The volume per atom of V2Al (P4_2/mnm) should come to 13.864 Å³, within 0.030 Å³. I searched for the biaxial strain in the (001) plane that does this, using PET-OMat-S in UPET. Keep in mind that the settings are limited to -3.6, -2.4, -1.2 and 0 %.

At 0 %, the result was 14.027 Å³.

The value so far is too high. We know that stretching a crystal usually gives it more volume. So I tried -1.2 % next. It gives 13.875 Å³. This lies within the tolerance of the target. The search took two runs.